The search seeks, among 12 crystals of three elements, one with a volume per atom of 23.86 Å³ to within 1.00 Å³, calculating each candidate in turn with r2SCAN in VASP.

The table lists the known mean atomic mass of every candidate.

```
candidate         structure  mean atomic mass (u)
ZrSiO4             I4_1/amd                    31
NaMgI3     cubic perovskite                    86
RbZnI3     cubic perovskite                   106
TaCN                 P4/nmm                    69
InBBi2                P-4m2                   136
LaLuAs2                R-3m                   116
CdSb2C                P-4m2                    92
Ga4As3P               P-43m                    67
In4Bi3P               P-43m                   140
SrNbO3     cubic perovskite                    46
NaHF2                  R-3m                    15
Ga3SbAs2               P3m1                    80
```

For crystals of three elements, earlier results indicate that the volume per atom mostly rises with the mean atomic mass: a higher mean atomic mass usually means a larger volume per atom. This informs the selection.

For TaCN, the first candidate, the volume per atom comes out as 10.54 Å³. To raise the result, LaLuAs2, with a higher mean atomic mass of 116 u, is calculated next: 26.20 Å³. A straight line through the last two results puts the target at a mean atomic mass of about 109 u. Of those left, RbZnI3 comes nearest (106 u) and gives 37.47 Å³. Against the rule of thumb, RbZnI3 lies further from the target, a sign that mean atomic mass is not all that counts. To lower the result, Ga3SbAs2, with a lower mean atomic mass of 80 u, is calculated next: 24.82 Å³. The search ends here, as this crystal fulfils the requirement.